The question is which strain along [010] under uniaxial stress brings the transverse strain of SiGe2SnO8 (Pmmm) to -0.165 %, within 0.030 %. Runs with MACE-MPA-0+D3(BJ) in MACE are used to find it. Runs could be carried out at -2, -1, +1 and +2 % and at no other setting.

The initial setting is -2 %. It gives 0.351 %. The value obtained so far was too high. It is known that a crystal that is stretched in one direction usually shrinks across it. The next run therefore used +1 %, on the side this points to. It gave -0.147 %. The target was -0.165 %, and this result lies within the tolerance. The search therefore ends.